PbS (rock salt): finding the share of S replaced by Te that gives the wanted density

At what share of S replaced by Te does the density of PbS (rock salt) reach 7.349 g/cm³, within 0.020 g/cm³? We answer this with PET-OMat-S calculations in UPET. Only a fixed set of settings can be run: 0, 25, 50, 75 and 100 %.

Our first setting is 100 %. It gives 7.832 g/cm³. Since the first setting was at the end of the list and gave a value that is too high, the remaining settings all lie on one side. We take 50 %. The result is 7.556 g/cm³. Good direction, but we need more. At 0 % the result is 7.345 g/cm³. The search ends here, after three runs, since this result meets the target within the tolerance.